Among 9 crystals of three elements, one with a minimum optical phonon frequency of 206 cm⁻¹ ± 5 cm⁻¹ is sought. Each candidate is calculated in turn, using PBE in GPAW 26.7.0.

Earlier calculations give the following values of bulk modulus for the candidates.

```
candidate  structure  bulk modulus (GPa)
MgHg2Te3       I-4m2               34.23
Si3GeC2        I-4m2              146.76
Zn2TeSe        P-4m2               50.13
FeCoB2          Amm2              300.70
Sc3AlSi        Pm-3m               61.78
RbKAu2       Heusler               13.17
CsNaF2          R-3m               27.52
Al2CoPt      Heusler              174.74
Ga2InSb3       I-4m2               42.75
```

The choice relies on earlier results for crystals of three elements: where the bulk modulus is higher, the minimum optical phonon frequency is mostly higher.

The search begins with Sc3AlSi, which gives 54 cm⁻¹.

That is too low. Next comes a crystal with a higher bulk modulus: FeCoB2, at 300.70 GPa. It gives 206 cm⁻¹.

This crystal is the one sought. Search complete.